Using PBEsol in GPAW, we calculate the band gap of 8 crystals of three elements in sequence until one reaches 1.2 eV within 0.1 eV. Below, each candidate is given with its formation energy from prior calculations.

| candidate | structure | formation energy (eV/atom) |
|---|---|---|
| MgScB4 | Pmmm | -0.5189 |
| ZnIn2Se4 | P-42m | -0.5644 |
| MgTiO3 | R3m | -2.7110 |
| TaWN | P3m1 | -0.4605 |
| CsLuSe2 | R-3m | -1.6827 |
| VMnB | Fmmm | -0.5204 |
| Fe4Co3Ni | P4/mmm | 0.0035 |
| Cs4SnTe4 | P-43m | -0.8119 |

Prior data on crystals of three elements link a higher formation energy with a smaller band gap in most cases. This relation directs the search. First, MgScB4 is calculated, yielding 0.0 eV. This is too low, so a crystal with a lower formation energy follows: CsLuSe2, with -1.6827 eV/atom. It gives 1.6 eV. Since the value lies above the target, we choose Cs4SnTe4, a crystal with a higher formation energy (-0.8119 eV/atom). It returns 1.2 eV. This is the crystal sought, and the search ends after three runs.